Searching among point defects in crystals that contain aluminium for a chosen maximum gap near the Fermi level

We want to find, among 9 point defects in crystals that contain aluminium, one whose maximum gap near the Fermi level is 2.702 eV to within 0.100 eV. Each candidate is calculated in turn with PBEsol in the unnamed code. For each candidate the distance to the site's neighbours is already known from earlier calculations. These values are collected below.

| candidate | crystal structure | defect | mean distance to neighbours (Å) |
|---|---|---|---|
| AlN | wurtzite | Ge-doped, cell of 48 atoms | 2.281 |
| Al2O3 | R-3c | Se-doped, cell of 40 atoms | 2.199 |
| AlSb | zinc blende | Pb-doped, cell of 54 atoms | 2.914 |
| LaAlO3 | R-3c | Lu-doped, cell of 40 atoms | 2.638 |
| AlP | zinc blende | Cl-doped, cell of 54 atoms | 2.639 |
| AlCuS2 | I-42d | Pb-doped, cell of 32 atoms | 2.640 |
| Sc2AlGaN4 | I-4 | In-doped, cell of 32 atoms | 2.140 |
| AlAs | zinc blende | Sn-doped, cell of 54 atoms | 2.616 |
| AlGaInSb3 | Cm | Ge-doped, cell of 36 atoms | 2.537 |

In earlier results for point defects in crystals that contain aluminium, the distance to the site's neighbours and the maximum gap near the Fermi level mostly move in opposite directions, those with a larger distance to the site's neighbours having a smaller maximum gap near the Fermi level. We follow this trend in choosing.

We begin with Cl-doped AlP, which gives 1.461 eV. The result is too low. Following the rule of thumb, we pick Ge-doped AlN, which has a smaller distance to the site's neighbours of 2.281 Å, and obtain 2.081 eV. Being below the target, this points to a smaller distance to the site's neighbours, so we try In-doped Sc2AlGaN4 at 2.140 Å. It yields 2.701 eV. The result agrees with 2.702 eV within the tolerance, so this is the crystal that was sought.